Which crystal should we pick? The candidates are 11 crystals of three elements. The goal is a mean nearest-neighbour distance of 2.49 Å, within 0.03 Å. We compute the mean nearest-neighbour distance of each candidate separately, with PW91 in VASP 6.6.1.

The table below lists the mean atomic mass of each candidate. These values are already known.

| candidate | mean atomic mass (u) |
|---|---|
| CoNi2Si6 (Immm) | 38.31 |
| ScAlN2 (P4/mmm) | 24.99 |
| LiGaS2 (I-42d) | 35.20 |
| WSiC2 (P6_3mc) | 58.99 |
| Ti2CuRu (P4/mmm) | 65.09 |
| Ta2InC (P6_3/mmc) | 122.18 |
| NaScO2 (R-3m) | 24.99 |
| YHSe (P-6m2) | 56.30 |
| Cs2PbCl6 (Fm-3m) | 76.19 |
| Mg2SeS (Ima2) | 39.91 |
| ScAlO3 (C2/c) | 23.99 |

In earlier results for crystals of three elements, mean atomic mass and mean nearest-neighbour distance mostly rise together. So we pick candidates by their mean atomic mass.

Our first calculation is for Ti2CuRu. It gives 2.66 Å.

Above the target, so the next candidate should have a lower mean atomic mass. YHSe, at 56.30 u, gives 2.47 Å.

This crystal meets the target, 2.49 Å, and we stop after two runs.